Calculations with PBEsol, run in the unnamed plane-wave code, are used to find the share of In replaced by Y at which In2O3 (Pbcn) has a density of 6.93 g/cm³ to within 0.10 g/cm³. Calculations are restricted to 0, 25, 62.5, 75 and 100 %, with no values in between.

The search starts at 62.5 %, which gives 6.17 g/cm³. This lies below the target, and one point gives no direction. A second run at 25 % returns 6.92 g/cm³. This is within the tolerance, so the search ends.